The aim here is to find the biaxial strain in the (0001) plane at which Ga3In2As5 (R3m) has a volume per atom of 26.78 Å³, within 0.08 Å³. The volume per atom was calculated with PET-OMat-S in UPET 0.3.1. Runs could be performed only at -2, -1, 0, +1 and +2 %.

A first run at −1 % gives 25.77 Å³. At this point the value is too low. It is known that stretching a crystal usually gives it more volume. Following this, we chose +1 %, which gives 26.56 Å³.

The linear estimate based on the last two runs is about +1.6 %. At +2 %, the nearest setting available, the result is 26.96 Å³. The target of 26.78 Å³ lies between the results for the neighbouring settings +1 % and +2 %, but neither result is within the tolerance. The closest is +2 %, with 26.96 Å³. A straight line between the two results reaches the target at about +1.6 %.